Search for the biaxial strain in the (001) plane that gives TeO2 (P4_12_12) a target band gap

The biaxial strain in the (001) plane is to be found at which TeO2 (P4_12_12) has a band gap of 3.232 eV, within 0.006 eV. Calculations are done with SCAN+rVV10 in VASP. No settings other than 0, +1, +2 and +3 % are available for runs.

The search begins at +2 %, which gives 3.196 eV. The value is too low, and the direction to go is not yet clear. A second run at 0 % gives 3.267 eV. A linear estimate from the last two runs puts the target near +1.0 %. The closest setting available is +1 %, which gives 3.236 eV. The target of 3.232 eV is met within the tolerance. The search is complete after three runs.

A summary of every run is given below, in the order of execution.

```
strain (%)  band gap (eV)
2                   3.196
0                   3.267
1                   3.236
```